### A search among crystals of space group P2/m for a chosen electronic permittivity

Among 11 crystals of space group P2/m, I wanted to find one with an electronic permittivity of 8.8, allowing 0.2. Rather than calculating all of them, I computed the electronic permittivity with PBEsol in VASP for one candidate after another.

I begin with the minimum direct gap of the candidates, known from earlier calculations and given in the table below.

| candidate | minimum direct gap (eV) |
|---|---|
| SiGe3O8 | 2.205 |
| CaBrCl | 4.718 |
| ScAlIn2N4 | 1.434 |
| Ti3GeO8 | 1.573 |
| Mg4HfSnO8 | 3.521 |
| YScIn2N4 | 2.110 |
| MgAlSe2I | 1.357 |
| ScAlCu2O4 | 2.063 |
| ScAl2InN4 | 1.875 |
| Mg4ZrSnO8 | 3.502 |
| Li2GaInO4 | 2.812 |

My choice is guided by earlier results for crystals of space group P2/m, in which those with a larger minimum direct gap mostly show a lower electronic permittivity. I began with ScAlCu2O4, for which the electronic permittivity comes out as 6.0. Since the value falls short of the target, the next candidate should have a smaller minimum direct gap. I chose ScAlIn2N4 (1.434 eV) and obtained 8.7. That matches the target of 8.8, and the search among the crystals is complete.